### A target band gap among crystals that contain gallium

I look for a band gap of 1.92 eV, within 0.10 eV, among 14 crystals that contain gallium. The calculations are done with r2SCAN in VASP, one crystal at a time. The geometries used here come from an earlier relaxation with LDA, which is a different method. The following table gives the mean atomic mass of the candidates, which is known beforehand.

| candidate | structure | mean atomic mass (u) |
|---|---|---|
| GaSb7As8 | Pm | 95 |
| Ga2S3 | Imm2 | 47 |
| YScGa10Co2 | Pmmm | 68 |
| YMgGa | P-62m | 61 |
| GaSbP2 | P3m1 | 63 |
| AlGa4In3As8 | Pm | 78 |
| Sc4GaCuO8 | F-43m | 32 |
| ScGaO3 | P6_3/mmc | 33 |
| AlGaO3 | C2/m | 29 |
| GaInO3 | P6_3/mmc | 47 |
| YGaBiN3 | P3m1 | 68 |
| Sc2Al6Ga3InP12 | P1 | 39 |
| NbGa4Fe2WGe4 | I-42m | 80 |
| Hf3Ga3In2 | P-6m2 | 122 |

Among crystals that contain gallium, a higher mean atomic mass has mostly gone with a smaller band gap in earlier results, so I let that steer the search.

My first choice is Hf3Ga3In2, with a result of 0.00 eV. That is too low, so I turn to a crystal with a lower mean atomic mass: NbGa4Fe2WGe4, at 80 u. It gives 0.00 eV. Too low, then. I move to Ga2S3, whose mean atomic mass is lower at 47 u, and get 1.96 eV. This is near enough to 1.92 eV, and I take this crystal as the one sought.